# Searching crystals of three elements for a chosen elastic constant C11

The target is an elastic constant C11 of 138 GPa, with a tolerance of 10 GPa. There are 9 crystals of three elements to choose from. We calculate them one at a time, with PET-MAD-S 1.6 in UPET. We already know the volume per atom for every candidate from earlier calculations. Here they are.

```
candidate	structure	volume per atom (Å³)
W3Mo2N5	P-6m2	10.12
TiNbRu2	Heusler	15.36
ZrCuN2	P3m1	11.79
YCdPd	half-Heusler	24.38
Ti3AlGe	Pm-3m	20.24
VGaC2	R3m	12.01
Al2InSb3	P3m1	31.25
TiSiO4	F-43m	20.41
YSc4N5	R-3m	11.91
```

We can use earlier results for crystals of three elements. In these, a larger volume per atom usually comes with a lower elastic constant C11. So the volume per atom helps us choose.

First we calculate YSc4N5. The result is 381 GPa. This result is too high. So we pick a crystal with a larger volume per atom. We choose TiSiO4, whose volume per atom is 20.41 Å³. It gives 132 GPa. That is a match. The crystal meets the target of 138 GPa, and the search ends after two runs.